Here the task is to tune the thickness of a film with (10-11) faces until the density of states near the Fermi level of LaAu2 (P6/mmm) is 0.829 states/eV per atom, within 0.007 states/eV per atom. The runs are done with LDA (VWN) in FLEUR. All calculations start from structures relaxed beforehand with r2SCAN. In this exercise, calculations are limited to 5.4, 8.1, 10.8 and 13.5 Å.

At 10.8 Å, the first calculation gives 0.786 states/eV per atom. The result is too low, but a single run cannot tell us which way to move. A second run at 5.4 Å gives 0.684 states/eV per atom. The result moved away from the target, so we switch sides and calculate at 13.5 Å. It gives 0.827 states/eV per atom. This lies within the tolerance of the target, so no further runs are needed.